Ba4Zr3HfO12 (Im-3m): the biaxial strain in the (001) plane required for a given density

Calculations with LDA in VASP 6.6.1 were used to find the biaxial strain in the (001) plane at which Ba4Zr3HfO12 (Im-3m) has a density of 6.935 g/cm³, within 0.020 g/cm³. The answer has to be looked for among -2, -1, 0, +1 and +2 %, since runs are possible at these settings only.

The search was started at +2 %, where 6.717 g/cm³ was obtained. It is known that stretching a crystal usually lowers its density. With the current value too low, the search was therefore moved to 0 %, where 6.923 g/cm³ was found. The target of 6.935 g/cm³ is met within the tolerance, so no further runs were needed.